The task is to pick out, from 11 crystals of space group Immm, one that has a maximum atomic spin moment of 6.59 μB within 0.20 μB. We calculate the maximum atomic spin moment for a single candidate at a time with PBE+U, run in VASP 6.6.1. For each candidate we also know the volume per atom from previous calculations. These values are collected in the following table.

```
candidate	volume per atom (Å³)
Gd4Sc5Ag5Ge8	20.96
GdCr4Cu3O12	10.15
Mn6SnO8	15.43
GdPtSi2	18.45
EuPdGe2	21.32
NaFe3Ir4O12	11.08
Gd3Pd4Si4	18.40
EuCoGe2	19.49
CaNi2O3	10.80
Zn2Ni11O13	9.50
GdFe6Os4Mo2	14.90
```

Earlier work on crystals of space group Immm shows a trend that helps here, since a larger volume per atom tends to come with a larger maximum atomic spin moment. Following this trend, we can pick the next candidate more sensibly. For Gd4Sc5Ag5Ge8, the first candidate, the result is 6.98 μB. To bring the value down toward the target, we pick a crystal with a smaller volume per atom, namely EuCoGe2 with 19.49 Å³. It yields 6.72 μB. That is close enough to 6.59 μB, which makes this crystal the one we wanted. We needed two runs to find it.